In this exercise, the ionisation energy of 9 films with (100) faces is calculated one candidate at a time, using PBE0@PBE in GPAW, until one comes within 0.2 eV of 9.9 eV. Each crystal structure was first relaxed with LDA, and the calculations were then performed on the relaxed structures.

From previous calculations we already know the band gap of each candidate. These values are collected in the following table.

```json
[
  {"candidate": "HfGeO4(100)", "crystal structure": "Cmmm", "film": "6.5 Å", "band gap (eV)": 4.3},
  {"candidate": "SiGeO4(100)", "crystal structure": "Pmn2_1", "film": "6.9 Å", "band gap (eV)": 3.9},
  {"candidate": "AlGaO3(100)", "crystal structure": "C2/m", "film": "11.5 Å", "band gap (eV)": 5.9},
  {"candidate": "CO2(100)", "crystal structure": "P4_12_12", "film": "9.9 Å", "band gap (eV)": 7.3},
  {"candidate": "HfO2(100)", "crystal structure": "P4_2/nmc", "film": "5.3 Å", "band gap (eV)": 4.8},
  {"candidate": "LiAgS(100)", "crystal structure": "Cmcm", "film": "6.8 Å", "band gap (eV)": 3.7},
  {"candidate": "Ga2InAs3(100)", "crystal structure": "Imm2", "film": "4.1 Å", "band gap (eV)": 2.9},
  {"candidate": "ZrHfO4(100)", "crystal structure": "Pmmn", "film": "5.3 Å", "band gap (eV)": 5.0},
  {"candidate": "Al2InAs3(100)", "crystal structure": "I-4m2", "film": "8.2 Å", "band gap (eV)": 2.3}
]
```

Previous work on films with (100) faces shows that a larger band gap mostly comes with a higher ionisation energy, which gives us a sensible order in which to try the candidates.

We start with LiAgS(100). Its ionisation energy is calculated to be 6.1 eV. Too low. A larger band gap should help, so CO2(100) is next, with a band gap of 7.3 eV. It gives 9.8 eV. As this falls within the tolerance, the search ends with this crystal, after two runs in total.